Which of 11 crystals of two elements has a heat capacity at 300 K of 18.84 J/(K·mol of atoms), within 0.20 J/(K·mol of atoms)? We calculate the heat capacity at 300 K of one candidate at a time with PBEsol in VASP 6.6.1.

The following table collects the mean nearest-neighbour distance of each candidate, as known from earlier calculations.

\begin{tabular}{lrr}
\hline
candidate & structure & mean nearest-neighbour distance (Å) \\
\hline
GeO2 & Pa-3 & 1.926 \\
Ga2Pt & antifluorite & 2.564 \\
Al3Ni5 & Cmmm & 2.427 \\
HfC & rock salt & 2.303 \\
SnS2 & Fd-3m & 2.572 \\
GaRh & P2\_13 & 2.506 \\
TaNb & CsCl type & 2.837 \\
TiGa3 & I4/mmm & 2.649 \\
PtSb & NiAs type & 2.748 \\
NiSe & NiAs type & 2.464 \\
YN & rock salt & 2.428 \\
\hline
\end{tabular}

Earlier results for crystals of two elements show that those with a larger mean nearest-neighbour distance mostly have a higher heat capacity at 300 K as well. This trend guides the choice of candidates. The search starts with TaNb. Its heat capacity at 300 K is 25.23 J/(K·mol of atoms). Since the value lies above the target, we choose HfC for its smaller mean nearest-neighbour distance, 2.303 Å. Its result is 18.94 J/(K·mol of atoms). With that, the search finds its crystal and ends.